For V (bcc), we vary the pressure and calculate the Fermi velocity with PBEsol in VASP until it meets 4.264 ×10⁵ m/s, within 0.010 ×10⁵ m/s. For this question, the workflow performs runs at 0, 2.5, 5, 7.5 and 10 GPa and at no intermediate setting.

The first run, at 2.5 GPa, gives 4.149 ×10⁵ m/s. This is too low, and one run does not show which way to move, so the second run goes to 0 GPa. It gives 4.092 ×10⁵ m/s. A straight line through the last two runs reaches the target at about 7.5 GPa. The nearest available setting is 7.5 GPa, which gives 4.258 ×10⁵ m/s. This value falls within the tolerance, and the search concludes.